Using LAK in VASP, we look through 13 crystals of space group C2/m one by one for an effective hole mass of 4.9 mₑ, within 0.1 mₑ. Before these calculations, all structures had been relaxed using r2SCAN. From previous calculations, the minimum direct gap of each candidate is as follows.

| candidate | minimum direct gap (eV) |
|---|---|
| HfCd2SnO6 | 2.67 |
| HfSnPb2O6 | 3.12 |
| Ca2HfSnO6 | 5.13 |
| ZrHfTi2O8 | 2.68 |
| Sc2AlN3 | 1.19 |
| TlAg3Se2 | 0.99 |
| K4AgAuBi2 | 1.31 |
| LaTaPb2O6 | 2.57 |
| Nb8Ag2O21 | 2.13 |
| HfTiO4 | 3.92 |
| Al4GeO8 | 5.08 |
| TiO2 | 3.58 |
| MoPb2O5 | 3.33 |

In earlier work on crystals of space group C2/m, the effective hole mass has generally been larger where the minimum direct gap is larger, so we pick candidates with that in mind.

Starting with MoPb2O5, the result is 2.0 mₑ. This is below the target, so we move to a crystal with a larger minimum direct gap, namely Al4GeO8 (5.08 eV), which gives 4.9 mₑ. This is the crystal we were looking for, so the search ends here.